Which of the crystals of space group I4_1/amd has the wanted refractive index

This entry searches 8 crystals of space group I4_1/amd for one with a refractive index of 2.053, within 0.030. Candidates are calculated one by one with r2SCAN+D3(BJ) in the unnamed plane-wave code. Earlier calculations give the band gap of each candidate:

| candidate | band gap (eV) |
|---|---|
| ZrGeO4 | 5.16 |
| TiO2 | 2.52 |
| ZrSiO4 | 5.28 |
| ZrO2 | 4.50 |
| HfSiO4 | 6.03 |
| HfSiSe4 | 1.15 |
| ThGeO4 | 4.73 |
| HfSiS4 | 2.06 |

For crystals of space group I4_1/amd, earlier results indicate that the refractive index is mostly lower where the band gap is larger. The search uses this to decide which candidate to try.

1. Starting with TiO2 gives a refractive index of 2.451.
2. Above the target. A larger band gap is needed, so ZrO2 comes next, with 4.50 eV. Its result is 2.030.

This is the one that was looked for, with the target of 2.053 met.